### Finding the strain along [010] under uniaxial stress at which Hf3SiO8 (Immm) reaches a target transverse strain

Calculations with PBE in CP2K 2026.2 were used to determine the strain along [010] under uniaxial stress at which Hf3SiO8 (Immm) attains a transverse strain of −0.09 %, within 0.02 %. Only the settings -1.6, -0.8, +0.8 and +1.6 % are accessible in the present set of runs.

At −0.8 %, the initial calculation yields 0.09 %. At this stage the result was too high. It is known that a crystal that is stretched in one direction usually shrinks across it, so +1.6 % was chosen next, giving −0.17 %.

At +0.8 %, the setting closest to the linear estimate of +0.86 %, the result is −0.09 %. Since this result is within the tolerance, no further runs were needed. In total, the search took three runs.